Looking for a longitudinal speed of sound of 7.49 km/s within 0.10 km/s among 11 crystals that contain vanadium, calculating one candidate at a time with PBE in VASP 6.6.1. Each candidate's mean nearest-neighbour distance is known from previous calculations and listed below.

```
candidate             mean nearest-neighbour distance (Å)
Li2NbVO6 (R-3)                                      1.924
VMoC2 (P4/mmm)                                      2.133
VC (rock salt)                                      2.079
VWN2 (P-6m2)                                        2.127
TaVN2 (Pmm2)                                        2.147
VGaO4 (Cmmm)                                        1.899
ZrVSi2 (Pmmm)                                       2.653
VRuSi (half-Heusler)                                2.475
VWC2 (Pmm2)                                         2.157
V2W (cubic Laves)                                   2.613
VMoH (Cm)                                           1.797
```

Among crystals that contain vanadium, a larger mean nearest-neighbour distance mostly goes with a lower longitudinal speed of sound in earlier results. We use that to guide the choice. The first run is VC, giving 10.06 km/s. Since the value exceeds the target, the next candidate is ZrVSi2, whose mean nearest-neighbour distance is larger at 2.653 Å. Its result is 6.17 km/s. The linear estimate points to a mean nearest-neighbour distance of about 2.458 Å. Closest among the rest is VRuSi, with 2.475 Å. Result: 6.02 km/s. That went the wrong way for VRuSi. Mean nearest-neighbour distance clearly isn't the whole story, but the search goes on. Since the result lies below the target, a crystal with a smaller mean nearest-neighbour distance is taken next: VWC2, at 2.157 Å, which gives 7.29 km/s. A straight line through the last two results puts the target at a mean nearest-neighbour distance of about 2.107 Å. Of those left, VWN2 (2.127 Å) is closest, and it gives 7.54 km/s. This one fits 7.49 km/s within the tolerance, so the search ends here after five runs.